The question is which shear strain between [11-20] and [1-100] brings the mean nearest-neighbour distance of WS2 (P6_3/mmc) to 2.4255 Å, within 0.0007 Å. Calculations with rVV10 in the unnamed code answer it. Runs are available only at 0, +1.2, +2.4 and +3.6 %.

The first run, at +1.2 %, gives 2.4353 Å.

Above target, direction not yet known. A second run at +3.6 % yields 2.4258 Å.

This meets the target. Result: +3.6 %, 2.4258 Å, after two runs.